Our goal was a density of 5.121 g/cm³, within 0.010 g/cm³, for Al2In3Sb3As2 (R3m). The question was which biaxial strain in the (0001) plane gave this, and we found out by calculation with r2SCAN in VASP. We restricted ourselves to -3, -2, -1 and 0 %, because no calculations could be carried out at any other setting.

We started at 0 % and got 5.043 g/cm³.

We were too low at this stage. Since stretching a crystal usually lowers its density, we moved to -1 %, on the side that should correct this. That run gave 5.118 g/cm³.

That was close enough, and the search ended here.